Goal: among 11 films that contain palladium, a crystal with a net spin moment per atom of 0.52 μB (within 0.06 μB). Each candidate was run singly with PBE in VASP. Known from previous calculations, the density of states near the Fermi level of the candidates was as follows.

```
candidate       crystal structure                     film  DOS within 0.2 eV of the Fermi level (states/eV per atom)
CuPdRh(0001)                    –  14 Å, Cu at the surface                                                      1.527
Fe3Pd(010)                   Cmmm                    4.2 Å                                                      0.889
CoPd(001)                   Fd-3m                    7.5 Å                                                      1.307
NiPd(11-20)               WC type                    5.4 Å                                                      1.680
FeCo2Pd(110)                 P4mm                    7.5 Å                                                      0.977
CoNi3PdPt(100)                  –  13 Å, Pd at the surface                                                      1.399
Fe3CoPd(0001)                   –   8 Å, Pd at the surface                                                      0.997
FeCoPd(100)                  I4mm                    4.2 Å                                                      0.954
FePd3(100)                   Pmmn                    8.9 Å                                                      0.858
Co2Pd(10-10)            CdI2 type                    9.1 Å                                                      1.051
Ni3Pd2(001)                  C2/m                    5.5 Å                                                      1.398
```

Previous results for films that contain palladium had shown that the net spin moment per atom was mostly smaller where the density of states near the Fermi level was higher. This was used to pick candidates.

Run 1 was on Fe3CoPd(0001). The net spin moment per atom came to 2.06 μB. The last result was above the target. Next was NiPd(11-20), chosen for its higher density of states near the Fermi level of 1.680 states/eV per atom, and it gave 0.56 μB. Its result lay within the tolerance, so this was the crystal looked for. The search ended after two runs.